Adjusting thickness of a film with (110) faces to obtain a given band gap for BAs (zinc blende)

The aim is to find, by calculation with PBEsol in Quantum ESPRESSO 7.5, the thickness of a film with (110) faces for which the band gap of BAs (zinc blende) equals 0.36 eV within 0.01 eV. Calculations are available at 6.8, 10.1, 13.5 and 16.9 Å and at no other settings.

At 10.1 Å, the starting point, the result is 0.31 eV. Too low as it stands, the result leaves open which direction to take, so a second calculation follows at 13.5 Å. It yields 0.24 eV. The last step went the wrong way, so the next run is placed on the other side, at 6.8 Å. It gives 0.36 eV. The target of 0.36 eV is thereby met within the tolerance, after three runs in all.